The task is to find the biaxial strain in its plane at which the band gap of CdPbO2 (single layer) reaches 1.34 eV, within 0.01 eV. We answer this with rev-vdW-DF2 calculations in VASP 6.6.1. Runs can only be done at the following settings: -2, -1, 0, +1 and +2 %.

The first run, at 0 %, gives 1.38 eV. Since the value is too high and one run gives no direction, we try -2 % next, which gives 1.27 eV. From the last two runs, a linear estimate puts the target at roughly -0.7 %. We run at -1 %, as close as we can get, and obtain 1.33 eV. That falls within the tolerance, so the search is finished.